To identify which of 11 crystals of four elements has a longitudinal speed of sound of 3.6 km/s, within 0.1 km/s, candidates are calculated singly with PET-OMAD-S in UPET. The mean atomic mass of each candidate is already known and is listed below.

\begin{tabular}{lrr}
\hline
candidate & structure & mean atomic mass (u) \\
\hline
Ba2CaBiN & P4/mmm & 108 \\
Cs2AgSbCl6 & Fm-3m & 71 \\
AlB2SbP2 & P3m1 & 39 \\
GaInCu2Te4 & I-4 & 103 \\
Ga2In2Sb3P & Cmm2 & 96 \\
SiGe3Sn2N8 & R-3m & 43 \\
YScIn4N6 & Cm & 56 \\
ZrTiTa2Si4 & Pm & 77 \\
Ta2Zn3CdN6 & C2 & 63 \\
Si2Ge2PbC & Cm & 70 \\
Ca2Mg4Te3S3 & C2/m & 55 \\
\hline
\end{tabular}

Among crystals of four elements, those with a higher mean atomic mass have mostly had a lower longitudinal speed of sound in earlier results, and the search uses this as a guide.

The search starts with YScIn4N6, which gives 5.5 km/s. The result is too high. The next candidate, ZrTiTa2Si4, has a higher mean atomic mass (77 u) and gives 6.0 km/s. Contrary to expectation, ZrTiTa2Si4 gave a result further from the target, so the mean atomic mass is not the sole determinant. The search proceeds. Since the value exceeds the target, a crystal with a higher mean atomic mass is chosen next. This is Ba2CaBiN, at 108 u, which gives 3.7 km/s. The search ends here, since this crystal meets the target within the tolerance.